Of 8 films with (110) faces, the one whose ionisation energy equals 4.51 eV to within 0.04 eV is to be identified. Calculations are done singly, with PBE+D2 using Quantum ESPRESSO. The structures used here are those obtained from a relaxation with PBE. For each candidate, the band gap is available from earlier work and is summarised here.

```
candidate      crystal structure                     film  band gap (eV)
InSb(110)                      –   9 Å, Sb at the surface           0.70
ZrSiO4(110)                F-43m                   11.7 Å           1.01
In3As2P(110)                   –   13 Å, P at the surface           0.49
In3SbAs2(110)                  –  13 Å, Sb at the surface           0.26
In2SbAs(110)                   –   9 Å, As at the surface           0.56
SiSn(110)            zinc blende         10.7 Å, H-capped           0.94
InAs(110)                      –  13 Å, As at the surface           0.49
Si2N2O(110)               Cmc2_1                    4.7 Å           3.33
```

In earlier work on films with (110) faces, crystals with a larger band gap have mostly shown a higher ionisation energy. The next candidate is chosen with this in mind.

The search began with In3As2P(110). Its ionisation energy came out as 4.98 eV.

As the value is too high, the search moved to a smaller band gap, choosing In3SbAs2(110) (0.26 eV). The calculation gave 4.52 eV.

The result matches the target of 4.51 eV, so this is the crystal that was looked for. The search took two runs.